Target density in crystals that contain copper: a candidate search

The search is for a crystal among 14 crystals that contain copper whose density is 5.8 g/cm³ within 0.2 g/cm³. Calculations with PET-OMat-S in UPET are done for one candidate at a time.

The mean atomic mass is already known for every candidate and is listed below.

```
candidate      structure  mean atomic mass (u)
CuPd3               Cmmm                 95.70
Co2NiCu           I4/mmm                 60.03
CuAg2Sn             Pmmn                 99.50
CuSbSe2             P3m1                 85.81
Al6Co2Ni2CuPt       Pmm2                 54.65
NiCu2Ag3Sn2         Pmm2                 93.35
TaCu3SeS3            R3m                 68.34
Cu4Ag3Rh            Pmm2                 85.09
AlCu8             I4/mmm                 59.48
NiCu2Ir2Ru3         C222                109.18
Ni7CuC2           P4/mmm                 49.84
Ti2NiCu           P4/nmm                 54.49
CrCuSe2              R3m                 68.37
V2Co3Cu3            C2/m                 58.67
```

Among crystals that contain copper, mean atomic mass and density mostly rise together according to earlier results. This trend was used to pick the next candidate.

CuAg2Sn was calculated first and gives 9.2 g/cm³.

This is too high, so a crystal with a lower mean atomic mass is taken next: CrCuSe2, with a mean atomic mass of 68.37 u. It gives 5.9 g/cm³.

The result lies within tolerance, so this is the crystal being searched for.